## The biaxial strain in the (010) plane that brings YTaO4 (P2/c) to a chosen effective hole mass

The goal is to find the biaxial strain in the (010) plane at which the effective hole mass of YTaO4 (P2/c) comes to 1.90 mₑ, give or take 0.01 mₑ. The tool for this is PBE, run in the unnamed plane-wave code. The calculations could be run only at -1, 0, +1 and +2 %.

We start at 0 %. The result is 2.06 mₑ. The value is too high. One run cannot tell us the direction, so we try +1 % next. The result is 1.99 mₑ.

A linear estimate from the last two runs puts the target near +2.3 %. We run at +2 %, the nearest setting. The result is 1.90 mₑ. The value falls within the tolerance. With three runs, the search is complete.